I was looking for one among 9 crystals of space group Pmm2 that contain sulfur with a formation energy of -0.53 eV/atom, to within 0.03 eV/atom. Each candidate was calculated in turn in VASP using PBEsol. I already had the mean atomic mass for all candidates:

```
candidate    mean atomic mass (u)
Mg4TeSe2S                      52
Hg4TeSeS2                     134
K2In2TeSO2                     62
Mg3CdTeSeS2                    57
BaNiTeS                        89
Mg3Cd3SeS5                     54
BaFeTeS                        88
YAgSO                          61
ZrHfSiGeS2                     72
```

Among crystals of space group Pmm2 that contain sulfur, earlier results showed mean atomic mass and formation energy mostly rising together: a higher mean atomic mass usually meant a higher formation energy. This guided the choice. My first pick was YAgSO, with a result of -1.69 eV/atom. The result fell short, so the next pick was Hg4TeSeS2, which has a higher mean atomic mass (134 u). That gave -0.15 eV/atom. That was too high, so I took a crystal with a lower mean atomic mass next: BaNiTeS, with a mean atomic mass of 89 u. It gave -1.03 eV/atom. No untried candidate had a mean atomic mass between 89 u and 134 u, which is where the results and the search rule placed the crystal we were after. I closed the search at that point. The closest value came from Hg4TeSeS2, at -0.15 eV/atom.